The question addressed here is which of 12 crystals of two elements has an elastic constant C33 of 610.6 GPa, within 20.0 GPa. The elastic constant C33 is calculated with PBEsol in SIESTA, one candidate at a time.

The table below gives, for each candidate, the mean nearest-neighbour distance from earlier calculations.

| candidate | structure | mean nearest-neighbour distance (Å) |
|---|---|---|
| InP | wurtzite | 2.5587 |
| VB2 | P6/mmm | 1.9152 |
| WO2 | rutile | 1.9681 |
| WO3 | P6/mmm | 1.9063 |
| GeO2 | rutile | 1.9043 |
| Si9Sn | I-4m2 | 2.3917 |
| LiMg2 | P-3m1 | 3.0782 |
| Na3Bi | P6_3/mmc | 3.1678 |
| MgS | wurtzite | 2.4661 |
| V2Se5 | I4/mmm | 2.3104 |
| AlSb | wurtzite | 2.6764 |
| Si5Pb | P3m1 | 2.4058 |

The choice is guided by earlier results for crystals of two elements, in which those with a larger mean nearest-neighbour distance mostly have a lower elastic constant C33.

The search begins with WO2, which gives 542.1 GPa.

The result lies below the target. Moving to a smaller mean nearest-neighbour distance, the next candidate is WO3, at 1.9063 Å, and it gives 598.7 GPa.

The search is complete, since this crystal meets the target, 610.6 GPa.